### Adjustment of the biaxial strain in the (001) plane for a chosen volume per atom of KLaTi2O6 (P4/mmm)

At what biaxial strain in the (001) plane does the volume per atom of KLaTi2O6 (P4/mmm) come to 11.85 Å³, within 0.02 Å³? Calculations with PBE in VASP provide the answer. I could run the calculations only at the following settings: -2.4, -1.6, -0.8 and 0 %.

The first run, at -1.6 %, gave 11.96 Å³. It is known that stretching a crystal usually gives it more volume. Because the current value was too high, this pointed to -2.4 % as the next setting, and the run there gave 11.85 Å³. Since this value lies within the tolerance, no further runs were needed, and the search took two runs in total.